Candidates are taken from 12 films with (110) faces that contain copper and calculated one by one with VASP at the PBE level, until one has a work function within 0.070 eV of 3.235 eV. Earlier calculations give the following mean nearest-neighbour distance for each candidate.

| candidate | crystal structure | film | mean nearest-neighbour distance (Å) |
|---|---|---|---|
| ScCu(110) | CsCl type | 4.6 Å | 2.62 |
| AlCu(110) | P4/mmm | 6.2 Å | 2.60 |
| Al2GaInCu2(110) | – | 9 Å, Ga at the surface | 2.52 |
| Al2NiCu(110) | P4/mmm | 6.2 Å | 2.50 |
| CuPd(110) | CsCl type | 6.4 Å | 2.59 |
| CuPt3(110) | Pmmm | 6.8 Å | 2.70 |
| Gd2YCu3(110) | – | 7 Å, Gd at the surface | 2.93 |
| CuW(110) | P4/mmm | 14.9 Å | 2.60 |
| CoNi2Cu(110) | P4mm | 7.1 Å | 2.43 |
| YCu(110) | CsCl type | 9.8 Å | 2.86 |
| NiCu(110) | C2/m | 4.8 Å | 2.41 |
| ScInCu2(110) | Heusler | 4.5 Å | 2.74 |

Among films with (110) faces that contain copper, a larger mean nearest-neighbour distance has mostly gone with a smaller work function in earlier results, and the search uses this.

For ScInCu2(110), the first candidate, the calculation gives 4.065 eV. Too high. Next candidate with a larger mean nearest-neighbour distance: Gd2YCu3(110) (2.93 Å), result 3.095 eV. Fitting a straight line to the last two points gives a mean nearest-neighbour distance of about 2.90 Å. YCu(110), at 2.86 Å, is the nearest match left. It yields 3.222 eV. This is the crystal being searched for, and the search ends.